# Finding the biaxial strain in the (0001) plane that gives ZnSnO3 (R32) the minimum direct gap I want

Which biaxial strain in the (0001) plane brings the minimum direct gap of ZnSnO3 (R32) to 2.896 eV, within 0.010 eV, can be answered with HSE06@PBE calculations in GPAW 26.7.0, and that is what was done here. Before these calculations, all structures had been relaxed with PBE. We can run the calculation at -2.4, -1.2, 0, +1.2 and +2.4 % and at no other setting.

A first calculation at 0 % comes out at 2.811 eV. That is too low, and since a single run does not show which way to go, a second run was made at +2.4 %, giving 2.663 eV. From a straight line through the last two runs, the target should be met at around -1.4 %. The closest setting is -1.2 %, and it gives 2.862 eV. Since the value moved the right way but fell short, -2.4 % comes next and gives 2.899 eV. That meets the target within the tolerance, so we can stop here.